## Finding the pressure that gives CdCuS2 (P-4m2) its target lattice parameter a

The question for CdCuS2 (P-4m2) is at which pressure its lattice parameter a reaches 3.9465 Å, within 0.0040 Å. We answer it with RPBE calculations in VASP. We can run the calculations at 0, 2, 4 and 6 GPa and at no other settings.

Our first run is at 0 GPa. It comes out at 4.0079 Å. So far the result is too high. We know that pressure usually shortens the lattice parameters, so that points to 4 GPa as the next setting. It gives 3.9475 Å. That result is within the tolerance, which wraps up the search after two runs.